Adjusting strain along [001] under uniaxial stress to reach a target volume per atom for Si3Ge4Sn (Pmm2)

At which strain along [001] under uniaxial stress does the volume per atom of Si3Ge4Sn (Pmm2) reach 24.045 Å³, within 0.007 Å³? I answer this with GFN1-xTB calculations in tblite. Runs are possible at -1.5, -1, -0.5 and 0 %, and at no settings outside this list.

The first run, at 0 %, gives 24.103 Å³.

At this point the result was too high. It is known that stretching a crystal usually gives it more volume, so the next run used -0.5 % and gave 24.067 Å³.

Drawing a straight line through the last two points, I expect the target at about -0.81 %. The run at -1 %, the nearest setting, gives 24.030 Å³.

This search found no setting within the tolerance. The target, 24.045 Å³, lies between the results of the neighbours -1 % and -0.5 %. I keep -1 % as the closest, with 24.030 Å³, and a linear estimate between the two gives about -0.80 %.